### Finding the strain along [111] under uniaxial stress that sets the mean nearest-neighbour distance of MgO (rock salt)

For MgO (rock salt) we seek the strain along [111] under uniaxial stress that brings its mean nearest-neighbour distance to 2.123 Å, allowing a tolerance of 0.001 Å. The calculations are run with optPBE-vdW in VASP. The calculations can be carried out only at the following settings: 0, +0.75, +1.5 and +2.25 %.

Starting at +0.75 %, the result is 2.126 Å. Our value is too high at this stage. Since stretching a crystal usually moves its atoms apart, the next setting to try is 0 %, and it gives 2.122 Å.

This meets the target of 2.123 Å within the tolerance, and the search ends after two runs. If we interpolate between the calculated points, exactly 2.123 Å corresponds to about +0.188 %.